## Which of the crystals of space group C2/m that contain nitrogen has the effective electron mass we want

We're looking through 10 crystals of space group C2/m that contain nitrogen for an effective electron mass of 0.34 mₑ, with a tolerance of 0.02 mₑ. The effective electron mass of each candidate is calculated with LDA in SIESTA as we go. So we start from what earlier calculations give for the band gap of each candidate:

```
candidate,band gap (eV)
Sc4InN5,0.63
Mg2CdC3N6,2.73
ScAlN2,0.58
YAl2GaN4,1.71
Mg2ZnC3N6,2.75
YSc2GaN4,0.41
NbNO,1.65
ZrSi3Ge2N8,0.97
YAl2InN4,1.85
MgZn2C3N6,2.23
```

So for crystals of space group C2/m that contain nitrogen, earlier results say the band gap and the effective electron mass mostly rise together. A larger band gap tends to mean a larger effective electron mass, and we pick on that basis.

1. Starting with Mg2ZnC3N6, we get an effective electron mass of 0.91 mₑ.
2. The result exceeds the target, and the search turns to a smaller band gap. The choice is Sc4InN5, at 0.63 eV, which yields 0.41 mₑ.
3. That is too high, so a crystal with a smaller band gap comes next: YSc2GaN4, with a band gap of 0.41 eV. It gives 0.30 mₑ.
4. Drawing a straight line through these two points, the target falls near a band gap of 0.49 eV. Closest among the remaining crystals is ScAlN2 (0.58 eV), which gives 0.33 mₑ.

So this is the crystal we were looking for.